# A crystal with the target band gap among crystals of space group I4/mcm

I want to find which of 8 crystals of space group I4/mcm has a band gap of 2.2 eV, within 0.1 eV. I calculate the band gap one candidate at a time with AM05 in VASP. The crystal structures were relaxed beforehand with PBEsol, not with the method used here.

For each candidate the table gives the known mean atomic mass.

| candidate | mean atomic mass (u) |
|---|---|
| Mo5SiB2 | 66 |
| LuInTe2 | 136 |
| MgTiO3 | 24 |
| SrBiNO2 | 69 |
| K3ZnH5 | 21 |
| MgSnO3 | 38 |
| LuTlTe2 | 159 |
| MgHfO3 | 50 |

Among crystals of space group I4/mcm, a higher mean atomic mass has mostly gone with a smaller band gap in earlier results, so I let that guide which candidate to try.

1. I start with LuTlTe2, which gives 0.9 eV.
2. The value falls short, so the next candidate is LuInTe2, with the lower mean atomic mass of 136 u. I get 0.0 eV.
3. LuInTe2 did not behave as the rule of thumb predicts and moved the value away from the target. I conclude that the mean atomic mass is not everything and continue. To bring the value up I go to a lower mean atomic mass: MgHfO3 at 50 u gives 2.1 eV.

The result is close enough to 2.2 eV, which makes this the crystal I was after.